Screening crystals of space group Imm2 by effective hole mass

Among 14 crystals of space group Imm2, the task is to find one with an effective hole mass of 0.523 mₑ, within 0.050 mₑ. Candidates were run with r2SCAN in VASP 6.6.1, one by one. For reference, here is the minimum direct gap of every candidate, taken from previous calculations.

```
candidate    minimum direct gap (eV)
YGa3InN5                         1.3
MgZnHgTe3                        1.1
BeCd2SeS2                        2.1
AlGaTeS2                         2.5
Al2Ga3Sb4As                      0.7
MgCdHgTe3                        1.0
Lu4Cu4Se7S                       1.6
In2BP3                           0.9
Si5Sn                            0.8
AlGa4As5                         1.2
AlGa2SbAs2                       0.8
Cd4HgTe5                         0.8
Cd2PbTe2Se                       1.4
Zn2BeS3                          3.5
```

Earlier results for crystals of space group Imm2 show that those with a larger minimum direct gap mostly have a larger effective hole mass. This guides the choice of the next candidate.

1. The first candidate is Cd4HgTe5, whose effective hole mass comes out at 0.186 mₑ.
2. Below the target, so the search turns to a larger minimum direct gap. For Cd2PbTe2Se, with a minimum direct gap of 1.4 eV, the result is 0.688 mₑ.
3. A straight-line estimate through the last two results lands at a minimum direct gap of about 1.2 eV. Since AlGa4As5, at 1.2 eV, is closest among the rest, it was run next and gave 0.150 mₑ.
4. The last two results, joined by a straight line, suggest a minimum direct gap of about 1.3 eV. The nearest candidate still available is YGa3InN5 at 1.3 eV. It gives 0.541 mₑ.

With 0.541 mₑ, YGa3InN5 lies within tolerance, so the search ends after four runs.